# Choosing the pressure at which GeSb2Te3Se (Imm2) attains a required lattice parameter c

We want the pressure at which GeSb2Te3Se (Imm2) has a lattice parameter c of 11.419 Å, within 0.020 Å. To find it, runs are made with PBEsol in VASP. Only the settings 0, 1, 2 and 3 GPa are available for calculation.

A first calculation at 0 GPa yields 11.912 Å. The value so far is too high. Since pressure usually shortens the lattice parameters, the next setting to try is 1 GPa, which gives 11.700 Å.

Drawing a straight line through the last two results, we expect the target at about 2.3 GPa. The nearest setting we can use is 2 GPa. It gives 11.555 Å. A linear estimate from the last two runs puts the target at roughly 2.9 GPa. We therefore run at 3 GPa, the closest available setting, and obtain 11.432 Å. Since this is close enough to 11.419 Å, the search ends at this point.